### Target electron affinity: a search among films with (010) faces that contain oxygen

Which of these 16 films with (010) faces that contain oxygen has an electron affinity of 5.33 eV, to within 0.10 eV? We find out by calculating candidates one after another with LDA in GPAW 26.7.0. Structural relaxation was done separately and earlier, with PBEsol. Earlier calculations give the following band gap for each candidate.

```
candidate,crystal structure,film,band gap (eV)
K3Se2Cl3O7(010),–,"8 Å, Se at the surface",2.3
Ge2N2O(010),Cmc2_1,8.7 Å,1.8
GeSnO4(010),Cmmm,9.8 Å,0.9
SiGeN2O(010),Cc,5.6 Å,2.2
GaHO2(010),Pnma,7.4 Å,2.5
AgBiO2(010),C2/m,7.1 Å,1.7
Li4TaAlO6(010),Amm2,15.5 Å,3.1
HfO2(010),P2_12_12,10.3 Å,2.5
K3S2Cl3O7(010),–,"8 Å, S at the surface",3.3
ZrHfO4(010),–,"10 Å, O at the surface",3.3
ZrTiPb2O6(010),Amm2,16.0 Å,2.3
GaBSO2(010),Ima2,18.0 Å,1.1
ZrHfSeO3(010),–,"10 Å, Se at the surface",1.8
KClO3(010),–,"8 Å, O at the surface",4.9
ZrHfSO3(010),–,"10 Å, S at the surface",2.3
MgSnO2(010),P2_1/m,7.0 Å,1.7
```

Earlier results for films with (010) faces that contain oxygen show that a larger band gap mostly goes with a smaller electron affinity. We use that to guide the choice.

1. The first candidate is MgSnO2(010), and its electron affinity comes out at 3.21 eV.
2. Too low. Next is GeSnO4(010), whose band gap is smaller at 0.9 eV, and it gives 6.60 eV.
3. From the last two runs, a linear estimate suggests a band gap near 1.2 eV. GaBSO2(010) is closest among the rest at 1.1 eV, and it comes out at 5.35 eV.

This is the crystal we were looking for, so the search stops after three runs.